Goal: find which of 10 crystals of the NiAs type has a maximum zone-centre phonon frequency without LO shift of 162.27 cm⁻¹, within 10.00 cm⁻¹. We calculate the maximum zone-centre phonon frequency without LO shift one candidate at a time with r2SCAN in VASP 6.6.1. Earlier calculations give the volume per atom for each candidate, listed in the table below.

| candidate | volume per atom (Å³) |
|---|---|
| TiS | 14.9 |
| AuSn | 22.9 |
| SnSe | 27.7 |
| PdSn | 20.2 |
| MoN | 10.1 |
| VS | 13.3 |
| TiBi | 23.9 |
| PdSe | 18.4 |
| NiBi | 19.3 |
| PtSb | 20.9 |

For crystals of the NiAs type, earlier results link a larger volume per atom to a lower maximum zone-centre phonon frequency without LO shift in most cases. That guides which candidate comes next.

First candidate: NiBi. Its maximum zone-centre phonon frequency without LO shift comes out at 209.90 cm⁻¹.

We need a lower value and turn to PtSb, with a larger volume per atom of 20.9 Å³. It returns 178.56 cm⁻¹.

The linear estimate from the last two results points to a volume per atom near 21.7 Å³. The closest remaining candidate is AuSn, at 22.9 Å³. Result: 157.45 cm⁻¹.

The result meets the target of 162.27 cm⁻¹, so this crystal is the answer.